The goal is a crystal with an effective electron mass of 0.48 mₑ. A deviation of up to 0.05 mₑ is accepted. There are 13 crystals of four elements to choose from. We calculate them one by one with LDA in the unnamed plane-wave code. The minimum direct gap of each candidate is known from earlier calculations. The values are listed below.

```
candidate    structure  minimum direct gap (eV)
Ga2In3As2P3       Imm2                      0.4
LiGePO5           Pnma                      3.6
SrCaPb2O6        I-42m                      0.3
GaInSeS            R3m                      0.7
CaSn2PbO6       P4/mmm                      2.9
Li2TaNbO6           C2                      3.7
SrCaSn2O6       P4/mmm                      2.8
Mg8Te2Se3S3       P3m1                      1.3
SrSc2SnO6          R32                      1.4
YSc2Ga2N5         Imm2                      0.9
CaBiAsO6          P312                      2.0
LuTa2InO8           P2                      3.8
SiGe2SnO8         C2/m                      2.2
```

Earlier results for crystals of four elements show that those with a larger minimum direct gap mostly have a larger effective electron mass. This guides the choice of candidate.

The first candidate is Ga2In3As2P3. Its effective electron mass comes out at 0.03 mₑ.

The result is too low. We turn to a larger minimum direct gap and choose Mg8Te2Se3S3 (1.3 eV). It yields 0.21 mₑ.

A linear estimate from the last two results points to a minimum direct gap near 2.7 eV. The closest remaining candidate is SrCaSn2O6 (2.8 eV). Its result is 0.23 mₑ.

Since the result is too low, LiGePO5 comes next. Its minimum direct gap of 3.6 eV is larger. The calculation gives 0.51 mₑ.

This is the crystal that was looked for. The search took four runs.